Density of CrP (Pnma) as a function of biaxial strain in the (001) plane

For CrP (Pnma), the aim is a density of 5.88 g/cm³ within 0.01 g/cm³, reached by varying the biaxial strain in the (001) plane. The runs use LDA in CP2K. Runs can be carried out at -0.75, 0, +0.75 and +1.5 %, and at no other setting.

The search begins at +0.75 %, where the result is 5.94 g/cm³. It is known that stretching a crystal usually lowers its density. As the result so far is too high, the search moves to +1.5 %, where the value is 5.88 g/cm³. This satisfies the tolerance, which concludes the search.